Which of 9 crystals of four elements reaches a longitudinal speed of sound of 6.74 km/s, within 0.10 km/s? To answer this, the longitudinal speed of sound is calculated with MACE-MPA-0 in MACE, one candidate after another. The table below gives the mean nearest-neighbour distance of the candidates, taken from earlier calculations.

```
candidate	structure	mean nearest-neighbour distance (Å)
Zn3SiGe2P6	C2	2.336
La8Se3S5O4	P1	2.616
Ti3TaNbRu5	Pm	2.670
MgCr4CdSe8	F-43m	2.566
Mg3Cd2Te2Se3	R3m	2.686
ZnCd2HgTe4	Pm	2.787
HfTiCN	P-6m2	2.209
TaMo2Si5Ge	Cm	2.606
MgZnCd2O4	Cmc2_1	2.052
```

Previous results for crystals of four elements suggest an opposing trend: where the mean nearest-neighbour distance is larger, the longitudinal speed of sound is mostly lower, and the search draws on this. The search begins with Zn3SiGe2P6, whose longitudinal speed of sound comes out as 5.70 km/s. With the value too low, the next choice is HfTiCN, which has a smaller mean nearest-neighbour distance of 2.209 Å and gives 6.69 km/s. This is accordingly the crystal that the search set out to find.